This page records a search among 11 crystals that contain hafnium for a density of 6.1 g/cm³, with a tolerance of 0.2 g/cm³. Each candidate is calculated in turn with PW91 in VASP.

The table below gives the mean atomic mass of each candidate, which is already known.

| candidate | structure | mean atomic mass (u) |
|---|---|---|
| ZrHfO4 | P-4m2 | 55.62 |
| HfSnSe4 | P-4m2 | 102.18 |
| Hf3N4 | I-43d | 84.50 |
| HfSiSe4 | P-4m2 | 87.08 |
| HfS2 | P4_2/nmc | 80.87 |
| ZrHfSiGeO8 | Pmmm | 41.54 |
| HfMo2 | cubic Laves | 123.46 |
| ZrHfSe4 | P-4m2 | 97.60 |
| HfTiWC | P-6m2 | 105.55 |
| ZrHfS4 | P-4m2 | 66.33 |
| HfN | zinc blende | 96.25 |

For crystals that contain hafnium, previous results suggest that the density is usually higher when the mean atomic mass is higher. This steers the search.

For ZrHfSe4, the first candidate, the calculated density is 6.7 g/cm³. This is above the target, so we move to a crystal with a lower mean atomic mass, namely HfSiSe4 (87.08 u), which gives 6.2 g/cm³. That matches the target of 6.1 g/cm³, and the search stops after two runs.